### Crystals of three elements and their effective electron masses: finding a match

We have 11 crystals of three elements and want one whose effective electron mass is 0.267 mₑ, plus or minus 0.020 mₑ. One candidate at a time, we calculate it with rev-vdW-DF2 in CP2K.

So before starting, here is the band gap of each candidate, as found in earlier calculations.

```
candidate	band gap (eV)
CaSb2O6 (P-31m)	2.1
Rb4HgP2 (R-3m)	0.6
PbIF (P4/nmm)	1.8
GeSnS4 (I4_1/a)	0.7
ZrWO5 (Pm)	0.7
NaPF6 (Fm-3m)	6.8
SrBrF (P4/nmm)	5.0
Si5GeN8 (I-4)	3.5
BaMg2Sb2 (P-3m1)	1.0
PbSeO3 (P2_1/m)	2.8
GeSnSe2 (Pmc2_1)	0.6
```

Earlier results for crystals of three elements show that those with a larger band gap mostly have a larger effective electron mass. That gives us a way to choose the next candidate.

For the first run we take SrBrF and get 0.322 mₑ. We're over the target, so the next candidate should have a smaller band gap. Si5GeN8 has 3.5 eV, and it comes out at 0.713 mₑ. The rule of thumb doesn't hold for Si5GeN8: the result got further from the target, so other things matter besides the band gap. Since that's too high, we look for a smaller band gap. For Rb4HgP2 the band gap is 0.6 eV, and the result is 0.261 mₑ. That is within the tolerance, so this crystal is the one we were looking for, found after three runs.